The pressure of Li2O (antifluorite) as a function of volume per atom

To establish the volume per atom that gives Li2O (antifluorite) a pressure of -0.2 GPa, within 0.3 GPa, a series of revPBE calculations is run in the unnamed plane-wave code. Calculations are available only at 8.164, 8.231, 8.398, 8.399, 8.575 and 8.918 Å³.

The first run, at 8.398 Å³, gives 1.6 GPa. So far the result is too high. It is known that a smaller volume means a higher pressure. The search therefore moves to 8.575 Å³, and the result there is 0.0 GPa. The result meets the target of -0.2 GPa within the tolerance, so the search stops after two runs.